## A crystal with a chosen formation energy among crystals of space group I-4m2

Among 17 crystals of space group I-4m2, one with a formation energy of −0.3200 eV/atom is sought. The tolerance is 0.0400 eV/atom. Candidates are calculated one after the other with HSE06 in the unnamed plane-wave code. Earlier calculations supply the mean nearest-neighbour distance. The table gives it for every candidate.

| candidate | mean nearest-neighbour distance (Å) |
|---|---|
| SrCuPdGe2 | 2.678 |
| Zr4CN2 | 2.253 |
| Cd5S4O | 2.451 |
| Al2CuAsSe2 | 2.433 |
| ZnCd4Te4Se | 2.744 |
| In2CuBiSe2 | 2.613 |
| Zn3Cd2SeS4 | 2.429 |
| Cd3Hg2SeS4 | 2.567 |
| LuScNb2O8 | 1.887 |
| SrCuAgGe2 | 2.696 |
| Ga5In3Sb8 | 2.697 |
| Ti4CN2 | 2.059 |
| SrZnCuGe2 | 2.691 |
| Hf4CN2 | 2.237 |
| Be4CdTe5 | 2.488 |
| Al2CuAsTe2 | 2.534 |
| Zn3Hg2SeS4 | 2.433 |

Earlier results for crystals of space group I-4m2 show a trend. Those with a larger mean nearest-neighbour distance mostly have a higher formation energy. This guides the choice. The rule applies only to crystals of space group I-4m2.

First candidate: Zn3Cd2SeS4. The calculation gives −0.8682 eV/atom. This lies below the target. The search moves to a larger mean nearest-neighbour distance. The candidate is In2CuBiSe2 (2.613 Å), and it gives −0.3448 eV/atom. The match is found. The search ends here, after two runs.